For InGaZnO4 (R3m), I searched for the pressure that brings the lattice parameter a to 3.275 Å ± 0.005 Å. All runs used PBEsol in the unnamed plane-wave code. In this setup, runs are possible only at 0, 2.5, 5 and 10 GPa.

Starting point: 0 GPa, result 3.315 Å. The value so far is too high. Since pressure usually shortens the lattice parameters, I moved to 5 GPa, which gave 3.285 Å. That moved toward the target but fell short. Going further, to 10 GPa, gave 3.259 Å. I found no setting that gives 3.275 Å within the tolerance. The settings 5 GPa and 10 GPa are adjacent, and their results lie on either side of the target without reaching it. Of the two, 5 GPa comes closest with 3.285 Å. Interpolating linearly, the target would be reached at about 6.9 GPa.